The question is at which biaxial strain in the (001) plane the mean nearest-neighbour distance of Zr2Zn5Pd5 (Cm) reaches 2.641 Å, within 0.002 Å. Calculations with PBE in VASP provide the answer. Calculations are available only at -1.6, -0.8, 0 and +0.8 %, so the search is confined to these settings.

At 0 %, the initial run yields 2.624 Å.

This is too low, and a single run does not show in which direction to move, so a second calculation is made at -1.6 %. It gives 2.641 Å.

That result falls within the tolerance, which brought the search to an end.